### Finding the biaxial strain in the (001) plane at which SrCl2 (fluorite) reaches a target minimum direct gap

To determine at which biaxial strain in the (001) plane the minimum direct gap of SrCl2 (fluorite) comes to 5.09 eV (within 0.03 eV), we performed a series of PBEsol calculations with VASP 6.6.1. Runs can be carried out only at -4.5, -3, -1.5 and 0 %, with no intermediate settings.

The search starts at 0 % with a result of 5.34 eV. With the first run placed at one end of the range of settings and its result too high, all remaining candidates lie on a single side. Among them, -1.5 % comes next, and it gives 5.27 eV.

According to a linear estimate from the last two runs, the target is reached at about -5.4 %. At -4.5 %, the closest available setting, we find 5.04 eV. With the target bracketed by the runs at -4.5 % and -1.5 %, the intermediate setting -3 % was tried next and yields 5.17 eV. Neither -4.5 % nor -3 %, which are adjacent among the available settings, brings the result within the tolerance, even though the target of 5.09 eV lies between their results. The closest is -4.5 %, with 5.04 eV. On a straight line between the two results, the target would be reached at about -3.9 %.